## Which of the crystals that contain iridium has the wanted density

Goal: a density of 13.70 g/cm³, to within 0.30 g/cm³. The candidates are 12 crystals that contain iridium. HSE06 calculations in the unnamed code are run for one at a time.

Each candidate comes with a known mean atomic mass:

```
candidate,structure,mean atomic mass (u)
Cu3Ir,P6_3/mmc,96
IrO2,rutile,75
TaIr5,C2/m,190
Ta2IrW,Heusler,184
Zr3Mn3Ir3Si2Ge,Imm2,95
Ti5Ir3,P4/mmm,102
TiIr3,Cu3Au type,156
LiCoIrSi,F-43m,72
Ir3WO8,Immm,74
Cu2Ir,CdI2 type,106
Fe2IrSn,F-43m,106
PdIrO2,R-3m,83
```

For crystals that contain iridium, earlier results help. When the mean atomic mass is higher, the density is mostly higher as well. The choice follows this trend.

First up: IrO2, with a density of 11.88 g/cm³. Below target, so the search turns to a higher mean atomic mass. Zr3Mn3Ir3Si2Ge has 95 u and gives 10.97 g/cm³. This goes against the rule of thumb. Zr3Mn3Ir3Si2Ge moved the result away from the target. Other factors matter besides mean atomic mass. The search continues. Since the result is too low, the search turns to Cu2Ir, whose mean atomic mass is higher at 106 u. Its result is 13.78 g/cm³. That is close enough to 13.70 g/cm³. The search ends after three runs.